The question here is what biaxial strain in the (001) plane brings the density of states near the Fermi level of ZrCo2Si2 (I4/mmm) to 0.51 states/eV per atom, to within 0.01 states/eV per atom. Calculations with PBEsol in GPAW 26.7.0 answer it. Calculations were possible at -2, -1, 0, +1 and +2 %, and at no other settings.

Run 1 at +2 % comes out at 0.61 states/eV per atom.

The value from the first run is too high, and that run used the end setting of the range. So the only settings worth trying are on the opposite side. With 0 % the result is 0.51 states/eV per atom.

Close enough to the target of 0.51 states/eV per atom. Done after two runs.